Screening of crystals of space group R3m by Young's modulus

The aim is to identify which of 12 crystals of space group R3m has a Young's modulus of 166.6 GPa within 5.0 GPa. Candidates are calculated one after another with MACE-MPA-0+D3(BJ) in MACE 0.3.16. The following table lists the formation energy of every candidate, as known from earlier calculations.

```
candidate     formation energy (eV/atom)
Zn2AlGaIn2O8                      -2.043
Ga2AsP                            -0.361
CaZnO2                            -2.220
GaInTe2                           -0.306
AlGa3SbAs3                        -0.266
ScSb3Te4Se2                       -0.494
Li2Mg2CO                          -0.808
In4TeSe2S                         -0.446
BaTiO3                            -3.321
MnBi2Te2Se2                       -0.341
Sn4SeS7                           -0.538
BiSb3Te3Se3                       -0.253
```

In earlier results for crystals of space group R3m, the Young's modulus is mostly lower when the formation energy is higher. The selection of candidates is based on this.

1. The search starts with AlGa3SbAs3, which gives 79.5 GPa.
2. A lower formation energy is sought in the next candidate because the last result lies below the target. This leads to Zn2AlGaIn2O8, with -2.043 eV/atom, which gives 151.9 GPa.
3. Drawing a straight line through the last two points, the target should sit near a formation energy of -2.404 eV/atom. CaZnO2 is nearest among those left, with -2.220 eV/atom, and comes out at 55.2 GPa.
4. The result for CaZnO2 moved away from the target, contrary to the rule of thumb, which shows that the formation energy is not the only factor. The search is continued. A lower formation energy is sought in the next candidate because the last result lies below the target. This leads to BaTiO3, with -3.321 eV/atom, which gives 163.2 GPa.

For BaTiO3, the calculated value of 163.2 GPa is sufficiently close to the target, so no further candidates are needed.